# Searching crystals that contain cadmium for a given effective electron mass

Here's a search through 11 crystals that contain cadmium for an effective electron mass of 0.249 mₑ (tolerance 0.010 mₑ). Each effective electron mass is a PBE calculation in VASP, done one candidate at a time. Before these calculations, the structures had been relaxed with PBEsol, which is another method.

Here is the minimum direct gap for each candidate, taken from earlier calculations:

<table>
<tr><th>candidate</th><th>structure</th><th>minimum direct gap (eV)</th></tr>
<tr><td>ZnCd2F6</td><td>Immm</td><td>3.3</td></tr>
<tr><td>CdSnO3</td><td>C2/m</td><td>0.8</td></tr>
<tr><td>MgZn2CdS4</td><td>P3m1</td><td>1.7</td></tr>
<tr><td>Mg2Zn2CdS5</td><td>R3m</td><td>1.8</td></tr>
<tr><td>Mg3Cd2O5</td><td>Immm</td><td>1.9</td></tr>
<tr><td>CdPO3</td><td>R3</td><td>1.6</td></tr>
<tr><td>Zn3Cd3SeS5</td><td>Cm</td><td>1.4</td></tr>
<tr><td>CdHgSn2Te4</td><td>Cm</td><td>0.6</td></tr>
<tr><td>ZnCdHgTe3</td><td>Imm2</td><td>0.3</td></tr>
<tr><td>ZnCdSi2Se6</td><td>R3</td><td>0.6</td></tr>
<tr><td>Li2CdSiSe4</td><td>I-4</td><td>2.6</td></tr>
</table>

What helps here is that, in earlier results for crystals that contain cadmium, a larger minimum direct gap has mostly come with a larger effective electron mass. So the minimum direct gap can guide which one to check.

Starting with MgZn2CdS4, the calculated effective electron mass is 0.186 mₑ.

Since the result is below the target, I picked a crystal with a larger minimum direct gap, Mg3Cd2O5 with 1.9 eV, and got 0.261 mₑ.

From the last two results, a linear estimate gives a minimum direct gap of about 1.9 eV. Of the remaining crystals, Mg2Zn2CdS5 is nearest with 1.8 eV. Its result is 0.205 mₑ.

After three runs, I have to report that the search came up empty. The results and the search rule both point to a minimum direct gap somewhere between 1.8 eV and 1.9 eV, and there's no untried candidate in that interval. Mg3Cd2O5's value of 0.261 mₑ was the nearest we got.